# Target volume per atom for MnFe2Co (R3m) and the biaxial strain in the (0001) plane that yields it

Target: a volume per atom of 10.67 Å³ for MnFe2Co (R3m), within 0.01 Å³. The biaxial strain in the (0001) plane is varied. Runs use CHGNet 0.3.0 in the chgnet package. Runs are available only at -1.5, -1, -0.5 and 0 %.

At -0.5 %, the first run gives 10.58 Å³.

Current value: too low. It is known that stretching a crystal usually gives it more volume. That points to 0 %, which gives 10.66 Å³.

This meets the target of 10.67 Å³. No further runs.